Among 12 crystals of space group I-4, one with a band gap of 1.749 eV, within 0.200 eV, is sought. The band gap is obtained with PBEsol in VASP, one candidate per run. The following values of the volume per atom come from earlier calculations on the candidates.

\begin{tabular}{lr}
\hline
candidate & volume per atom (Å³) \\
\hline
ZnCu2SiSe4 & 20.806 \\
ScAlIn2N4 & 13.753 \\
La8Sn5Pb & 32.427 \\
Sc2CdSe4 & 28.632 \\
ZrHfSi2O8 & 9.690 \\
HfC5N8 & 8.918 \\
Si4Ge5Sn & 22.451 \\
CaIn2Se4 & 28.010 \\
LaScAlBiO6 & 11.788 \\
SrMgMoPbO6 & 12.320 \\
VZnCu2S4 & 17.933 \\
SrCaTaGaO6 & 11.865 \\
\hline
\end{tabular}

The candidates are crystals of space group I-4. For such crystals of space group I-4, earlier results link a larger volume per atom with a smaller band gap in most cases. The choice relies on this link.

La8Sn5Pb is calculated first and gives 0.000 eV. To bring the value up, Si4Ge5Sn is calculated next, with a smaller volume per atom of 22.451 Å³. It yields 0.479 eV. Below target. Next is ScAlIn2N4, chosen for its smaller volume per atom (13.753 Å³), with the result 1.673 eV. The result matches the target of 1.749 eV within the tolerance, so this crystal is the one sought.